We look for the share of As replaced by Sn that brings the lattice parameter c of AlInAs2 (R3m) to 20.671 Å, to within 0.060 Å, with PBEsol calculations run in SIESTA. The available settings are 0, 7.14, 12.5 and 25 %, and no others.

Starting point: 0 %, giving 20.502 Å. Since the first run, at an extreme setting, came out too low, the search can only move in one direction. 12.5 % is next and yields 21.095 Å.

The target lies between the results at 0 % and 12.5 %, so the next run is at 7.14 %: 20.817 Å. Neither 0 % nor 7.14 %, two neighbouring settings, gives a result within the tolerance, although 20.671 Å lies between their results. 7.14 % comes closest with 20.817 Å. The interpolated setting is about 3.8 %.